## Selecting crystals of three elements by elastic constant C11

The target is an elastic constant C11 of 389.54 GPa, within 10.00 GPa, among 10 crystals of three elements. Each candidate is calculated in turn with PET-OMat-S, using UPET. The table lists the mean nearest-neighbour distance for each candidate, known from earlier calculations.

```
candidate              mean nearest-neighbour distance (Å)
CoCu2Pt (P4mm)                                      2.5454
In2AsP (I-42d)                                      2.6099
MgInSb (half-Heusler)                               3.0736
AuBiSe2 (R-3m)                                      2.8800
Na6GeTe (P-6m2)                                     2.9916
HfNb3N4 (R-3m)                                      2.2253
Al3CoIr4 (P3m1)                                     2.5613
NiPtRu2 (P-6m2)                                     2.5938
CuAgSb2 (P-3m1)                                     2.7476
InAlSb2 (R3m)                                       2.7402
```

For crystals of three elements, earlier results show that the elastic constant C11 is mostly lower where the mean nearest-neighbour distance is larger. This rule guides which candidate comes next.

For CoCu2Pt, the first candidate, the calculation gives 290.91 GPa.

The value is below the target. A candidate with a smaller mean nearest-neighbour distance, HfNb3N4 at 2.2253 Å, gives 393.36 GPa.

Here the crystal that was looked for is found, and no further candidates are needed.